This search aims to find the strain along [010] under uniaxial stress at which Ti2Pt2SiGe (Pmn2_1) attains a density of 10.889 g/cm³, to within 0.004 g/cm³, using PBEsol calculations in VASP. Only the settings -1, -0.5, 0, +0.5 and +1 % were available for the calculations, and any answer must be drawn from them.

At −1 %, the initial run gives 10.912 g/cm³. The value so far was too high. Because stretching a crystal usually lowers its density, the next run used 0 %, which gave 10.868 g/cm³. The straight line through the two latest points crosses the target at about −0.48 %, and the nearest available setting, −0.5 %, yields 10.890 g/cm³. The result falls within the tolerance, which ends the search after three runs.